Let's find which thickness of a film with (100) faces brings the mean nearest-neighbour distance of Sc4AlN5 (C2/m) to 2.063 Å, within 0.007 Å. The calculations use PET-OMat-S in UPET. The set of possible runs is limited to 4.5, 9.1, 13.6 and 18.2 Å.

At 13.6 Å, the first calculation comes out at 2.103 Å. The result is too high. To find out which direction helps, we make a second run at 18.2 Å, which comes out at 2.123 Å.

Wrong direction. So we switch to the other side and try 9.1 Å, which gives 2.059 Å. That meets the target of 2.063 Å within the tolerance. The search took three runs in total.